## Finding a target longitudinal speed of sound among crystals that contain iodine

The search covers 11 crystals that contain iodine. Target: a longitudinal speed of sound of 3.560 km/s, within 0.070 km/s. Each run is one PET-MAD-S 1.6 calculation in UPET for one candidate.

Earlier calculations give the volume per atom of each candidate:

| candidate | structure | volume per atom (Å³) |
|---|---|---|
| Ta2I | C2/m | 21.435 |
| CsGeI2Br | P4/mmm | 39.178 |
| KGeI3 | cubic perovskite | 40.955 |
| CsGeI2F | P4/mmm | 33.214 |
| CsPbI3 | P4/mbm | 49.222 |
| Cs3RbLi2In2I12 | R3m | 41.173 |
| ScV2IN2 | P-6m2 | 14.058 |
| RbI3 | I4/mmm | 43.325 |
| Li3AuI4 | I4/mmm | 27.494 |
| NaCuICl | P4/mmm | 23.947 |
| CsGeI2Cl | P4/mmm | 37.560 |

In crystals that contain iodine, volume per atom and longitudinal speed of sound mostly move in opposite directions: a larger volume per atom goes with a lower longitudinal speed of sound. Earlier results show this, and we use it here.

The first candidate is KGeI3. Its longitudinal speed of sound comes out at 2.887 km/s.

Too low. We move to a smaller volume per atom and pick CsGeI2F, whose volume per atom is 33.214 Å³. This gives 3.102 km/s.

A straight line through the last two results puts the target at a volume per atom of about 16.724 Å³. Of the remaining candidates, ScV2IN2 comes nearest (14.058 Å³). It gives 6.266 km/s.

From a straight line through the two most recent points, a volume per atom of about 30.441 Å³ is expected to meet the target. Among those left, Li3AuI4 (27.494 Å³) is nearest, and its result is 2.782 km/s.

A straight line through the last two results reaches the target at a volume per atom near 24.494 Å³. The closest candidate still left is NaCuICl (23.947 Å³), which gives 3.583 km/s.

This is the crystal we wanted. It took five runs.